The task is to find which of 13 crystals of two elements has a mean nearest-neighbour distance of 2.42 Å, within 0.04 Å. For this, the mean nearest-neighbour distance of one candidate after another is calculated with revPBE, using GPAW.

For all candidates, the mean atomic mass is known in advance. It is given in the table below.

| candidate | structure | mean atomic mass (u) |
|---|---|---|
| MgO | zinc blende | 20 |
| AgPt3 | Cu3Au type | 173 |
| MgO | rock salt | 20 |
| TaCu | R-3m | 122 |
| NbP | zinc blende | 62 |
| Si7Sn | P-43m | 39 |
| TiO2 | P6_222 | 27 |
| InPt3 | Cu3Au type | 175 |
| PbTe | rock salt | 167 |
| NbSi | Cmmm | 60 |
| CdTe | wurtzite | 120 |
| CuRu | P4/mmm | 82 |
| CoSe | NiAs type | 69 |

The choice of candidates can be guided by earlier results for crystals of two elements. In those, the mean nearest-neighbour distance was mostly larger when the mean atomic mass was higher.

To begin with, the mean nearest-neighbour distance of CdTe is calculated. It is 2.89 Å. This result is too high, so a crystal with a lower mean atomic mass is chosen next: NbSi, whose mean atomic mass is 60 u. It gives 2.61 Å. The result lies above the target. For this reason TiO2 is taken next, as its mean atomic mass is lower (27 u). A value of 1.83 Å is obtained. A higher mean atomic mass should bring the value up, so Si7Sn is chosen, with 39 u. Its result is 2.43 Å. The crystal that was sought has thus been found.